We used CP2K with LDA to work out which biaxial strain in the (10-10) plane gave SiGe (P6_3mc) a volume per atom of 20.887 Å³, allowing 0.020 Å³ either way. Only the settings -0.5, 0, +0.5 and +1 % are admissible for the calculations.

We started at 0 % and got 20.561 Å³. At this point the value was too low. We knew that stretching a crystal usually gives it more volume, so we moved to +0.5 %, which gave 20.722 Å³.

From the last two runs, a linear estimate gave about +1.01 %. We could not run exactly there, so we took +1 % and got 20.884 Å³. That fell inside the tolerance, and we were done after three runs.

To keep track, we put all of those runs into one table, in the order we ran them.

```
strain (%)  volume per atom (Å³)
0                         20.561
0.5                       20.722
1                         20.884
```